This search asks which biaxial strain in its plane gives WMo2S6 (single layer) an ionisation energy of 5.734 eV, to within 0.010 eV. Each step is a PBE calculation in CP2K. Each candidate setting must come from this list: 0, +1.2, +2.4 and +3.6 %.

Starting at 0 %, we get 5.888 eV. The search starts at an extreme setting, and the value there is too high. That leaves only one direction to go. Setting +1.2 % comes next and yields 5.805 eV. A straight line through the last two runs reaches the target at about +2.2 %. The nearest available setting is +2.4 %, and it gives 5.735 eV. That is within the tolerance, so the search stops here.